# A crystal with a target elastic constant C13 among crystals of space group P3m1 that contain arsenic

Here the goal is an elastic constant C13 of 41.7 GPa, to within 1.0 GPa, among 15 crystals of space group P3m1 that contain arsenic. I did the calculations one by one with SevenNet-0 in SevenNet 0.13.0.

From earlier calculations I already had the mean nearest-neighbour distance of each candidate:

| candidate | mean nearest-neighbour distance (Å) |
|---|---|
| Al4SbAs2P | 2.4646 |
| Al3AsN2 | 1.9828 |
| In2BAs3 | 2.4088 |
| ZnInNiAs | 2.4936 |
| In4As3P | 2.6319 |
| In6AsP5 | 2.5768 |
| Al3Sb2As | 2.5748 |
| AlInAsP | 2.4940 |
| Li3LaAsP | 2.6612 |
| Al2SbAs | 2.5239 |
| Cd2AsBr | 2.6690 |
| Al3GaSb2As2 | 2.5276 |
| AlGa5As5P | 2.4565 |
| AlGa2AsP2 | 2.3882 |
| AlIn2SbAs2 | 2.6046 |

Among crystals of space group P3m1 that contain arsenic, a larger mean nearest-neighbour distance has mostly gone with a lower elastic constant C13 in earlier results. I relied on that when picking candidates. I began with Al3Sb2As. Its elastic constant C13 comes out at 37.1 GPa. The value is too low, so Al3GaSb2As2 is tried next for its smaller mean nearest-neighbour distance of 2.5276 Å. It gives 35.1 GPa. That result for Al3GaSb2As2 goes against the trend, so the mean nearest-neighbour distance alone doesn't decide it. I continued from this point. To bring the value up, Al4SbAs2P is chosen for its smaller mean nearest-neighbour distance (2.4646 Å). Result: 40.9 GPa. This is the one, and the search ends here.